For Ga2O3 (R-3c), runs with r2SCAN+rVV10 in VASP 6.6.1 were used to locate the strain along [1-100] under uniaxial stress that gives a band gap of 3.40 eV ± 0.01 eV. Before the present calculations, each structure was relaxed with PBEsol. Results exist for the settings -1.5, -0.75, 0, +0.75 and +1.5 % only. Intermediate settings were not computed.

The search begins at -1.5 %, where the result is 3.44 eV. The search began at the end of the range of settings. That result exceeded the target, which leaves settings in only one direction. Accordingly, -0.75 % followed, with a result of 3.42 eV. A linear estimate from the last two results places the target near 0.00 %. The closest setting, 0 %, gives 3.40 eV. The search therefore ends, having required three runs in total.